The aim here is to find the biaxial strain in the (001) plane at which KNbO3 (cubic perovskite) attains a strain normal to the plane of -0.424 %, to within 0.080 %. The answer comes from calculations with MACE-MPA-0, run in MACE. Within this study, a crystal can be computed at -2, -1, +1 and +2 % only.

An initial run is made at -2 %, and it gives 0.874 %.

It is well established that a crystal that is stretched in a plane usually gets thinner across it. As the current result was too high, the setting -1 % was the sensible next choice, and it returned 0.429 %.

The two latest results, joined by a straight line, suggest about +0.9 %. At +1 %, the closest available value, the calculation gives -0.407 %.

The value is acceptably close to -0.424 %, and no further runs are required.